At which biaxial strain in the (0001) plane does the mean nearest-neighbour distance of Co2Ni2RuSi10 (R-3m) reach 2.2926 Å, within 0.0010 Å? We answer this with PBEsol calculations in VASP 6.6.1. The setting must come from the list -2, -1, 0, +1 and +2 %, as these are the only values at which a run is possible.

The first run, at −2 %, gives 2.2789 Å.

The value so far is too low. Since stretching a crystal usually moves its atoms apart, the next run moves to −1 %, which gives 2.2852 Å.

A linear estimate from the last two runs places the target near +0.2 %. We run at 0 %, the closest available setting, and obtain 2.2928 Å.

That meets the target: at 0 % the value is 2.2928 Å, after three runs.